# Biaxial strain in the (001) plane required for a target mean nearest-neighbour distance of Zn3CdTe3S (Pm)

Calculations with PBE in VASP determine the biaxial strain in the (001) plane at which the mean nearest-neighbour distance of Zn3CdTe3S (Pm) comes to 2.577 Å, within 0.001 Å. Calculations are available only at -1, 0, +1 and +2 %.

At +1 %, the first result is 2.571 Å.

The value so far is too low. Since stretching a crystal usually moves its atoms apart, the next setting is +2 %, which gives 2.577 Å.

The result is within the tolerance, so the search stops here, after two runs.